The question addressed here is at which pressure the elastic constant C11 of NaH (rock salt) comes to 129.60 GPa within 4.00 GPa. Calculations with PBE in Quantum ESPRESSO 7.5 provide the answer. Runs can be carried out at 0, 3, 6 and 12 GPa, and at no other setting.

At 6 GPa, the initial run gives 88.20 GPa. This value is too low, and a single run does not show which direction to take, so a second run is made at 12 GPa. It gives 128.08 GPa. With the result inside the tolerance, the search is complete after two runs.